**Search among crystals that contain indium for a set band gap**

This memo tracks a search over 11 crystals that contain indium. Target band gap: 0.863 eV, within 0.090 eV. Runs use PBEsol in Quantum ESPRESSO 7.5, one crystal at a time. Structures were not relaxed in these runs. They had been relaxed earlier with PBE. The table lists the known mean atomic mass of each candidate.

```
candidate           mean atomic mass (u)
Al6GaInB4As12 (P1)                 53.70
InW (CsCl type)                   149.33
In2TeS (Ima2)                      97.32
AlGaIn3Sb5 (Cm)                   105.00
VInO4 (Cmmm)                       38.29
In3W (Fm-3m)                      132.07
ScAlInN3 (P2_1)                    38.13
ScGaInN3 (P-3m1)                   45.25
Y2Sc2InN5 (R3m)                    45.26
Sc3AlInN5 (R3m)                    34.67
AlGa2InO6 (R3)                     37.72
```

Earlier results for crystals that contain indium show that a higher mean atomic mass mostly goes with a smaller band gap. This guides the choice.

Start: VInO4, with a band gap of 0.552 eV. Too low. Next is a crystal with a lower mean atomic mass: Sc3AlInN5, at 34.67 u. It gives 0.851 eV. This is the crystal that was looked for. The search ends after two runs.